**Screening crystals that contain calcium for a target elastic constant C44**

Target: an elastic constant C44 of 49.9 GPa, within 3.0 GPa, among 11 crystals that contain calcium. Each candidate is calculated in turn with MACE-MPA-0 in MACE. The formation energy of each candidate is known from earlier calculations:

| candidate | formation energy (eV/atom) |
|---|---|
| CaTiO3 (cubic perovskite) | -3.231 |
| CaGe2Sn2 (P-3m1) | -0.175 |
| BaCaHf2O6 (Fm-3m) | -3.459 |
| CaAlCd (P-62m) | -0.248 |
| Ca2ZrHfO6 (P4/mmm) | -3.313 |
| CaZrPI (R3m) | -1.103 |
| Ba3CaRu2S9 (P-3m1) | -1.002 |
| CaLaPO (R-3m) | -2.139 |
| SrCaRh3O8 (R3m) | -1.617 |
| CaTa2Pb2 (P4/nmm) | 0.623 |
| CaPbSb4O12 (P-31m) | -1.852 |

Earlier results for crystals that contain calcium show that those with a higher formation energy mostly have a lower elastic constant C44, which guides the choice.

We start with CaZrPI, which gives 23.0 GPa.

To raise the result, CaTiO3 is chosen for its lower formation energy of -3.231 eV/atom. It gives 93.3 GPa.

By a straight line through the two latest results, the target lies near a formation energy of -1.917 eV/atom. CaPbSb4O12, at -1.852 eV/atom, is nearest and gives 37.7 GPa.

A straight line through the last two points meets the target at a formation energy of about -2.155 eV/atom, so CaLaPO (-2.139 eV/atom) is next. It gives 49.9 GPa.

The result is within tolerance, and the search ends with this crystal after four runs.